This entry records a search among 9 gallium-doped crystals that contain sulfur for one with a maximum gap near the Fermi level of 2.08 eV, to within 0.08 eV. Candidates are calculated one after another using HSE06 in the unnamed code.

The table below lists the change in volume per atom of the candidates, taken from previous calculations.

<table>
<tr><th>candidate</th><th>crystal structure</th><th>defect</th><th>change in volume (%)</th></tr>
<tr><td>CdAg2SiS4</td><td>Pmn2_1</td><td>Ga-doped, cell of 32 atoms</td><td>0.62</td></tr>
<tr><td>In2S3</td><td>R-3c</td><td>Ga-doped, cell of 30 atoms</td><td>-1.57</td></tr>
<tr><td>Ag2HgSiS4</td><td>I-42m</td><td>Ga-doped, cell of 32 atoms</td><td>-0.47</td></tr>
<tr><td>Zn3Cd2Se4S</td><td>R3m</td><td>Ga-doped, cell of 40 atoms</td><td>-0.17</td></tr>
<tr><td>ZnCu2GeS4</td><td>Pmn2_1</td><td>Ga-doped, cell of 32 atoms</td><td>-0.02</td></tr>
<tr><td>ZnAlPS</td><td>R3m</td><td>Ga-doped, cell of 64 atoms</td><td>0.25</td></tr>
<tr><td>SiS2</td><td>I-42d</td><td>Ga-doped, cell of 24 atoms</td><td>0.35</td></tr>
<tr><td>AlAg2BS4</td><td>I-4</td><td>Ga-doped, cell of 40 atoms</td><td>2.83</td></tr>
<tr><td>CdCu2GeS4</td><td>Pmn2_1</td><td>Ga-doped, cell of 32 atoms</td><td>-0.62</td></tr>
</table>

For gallium-doped crystals that contain sulfur, previous results indicate that the maximum gap near the Fermi level is mostly larger when the change in volume per atom is larger. This is used to order the candidates.

The first calculation, for Ga-doped Zn3Cd2Se4S, yielded 1.34 eV.

The result falls short of the target. The next candidate is therefore Ga-doped CdAg2SiS4, whose change in volume per atom is larger at 0.62 %. Its result was 2.13 eV.

This identifies the crystal in question, and no further candidates were examined.